Matching a target minimum optical phonon frequency within crystals of space group Pm

Which of 15 crystals of space group Pm has a minimum optical phonon frequency of 98.0 cm⁻¹, within 3.0 cm⁻¹? Runs with MACE-MPA-0 in MACE test one candidate at a time. For every candidate, the mean atomic mass is known in advance. It is listed below.

| candidate | mean atomic mass (u) |
|---|---|
| PdPt3SiGe3 | 117.20 |
| Nb3NiSi4 | 56.22 |
| MgZn2CuO4 | 35.33 |
| BaSrIn2As2 | 100.74 |
| Fe3CoB4 | 33.71 |
| Zn2Al2GaInO8 | 35.52 |
| Pd2Pt2SiGe3 | 106.12 |
| Ce2LuYO6 | 64.01 |
| Ni3Pt3Si2Ge | 98.90 |
| Pt3IrSi3Ge | 116.79 |
| Hf2TaNiSi4 | 88.62 |
| Al3InSb2P2 | 62.65 |
| Ti2Mo2CN | 52.28 |
| Ti3PtSi4 | 56.38 |
| Al2In2BiP3 | 73.19 |

Earlier results for crystals of space group Pm show a trend. Those with a higher mean atomic mass mostly have a lower minimum optical phonon frequency. This guides the choice of candidates.

Run 1 is for BaSrIn2As2. It gives 53.8 cm⁻¹.

Below the target. Next candidate: Al3InSb2P2, with a lower mean atomic mass of 62.65 u. Result: 48.5 cm⁻¹.

The result for Al3InSb2P2 moved away from the target. This goes against the rule of thumb. So the mean atomic mass is not all that counts. The search goes on. Result too low. Moved to a lower mean atomic mass with Fe3CoB4 (33.71 u): 176.5 cm⁻¹.

A straight line through the last two results puts the target at a mean atomic mass of about 51.46 u. Closest among those left is Ti2Mo2CN (52.28 u), which gives 96.9 cm⁻¹.

The result is within the tolerance. This crystal is the answer. The search took four runs.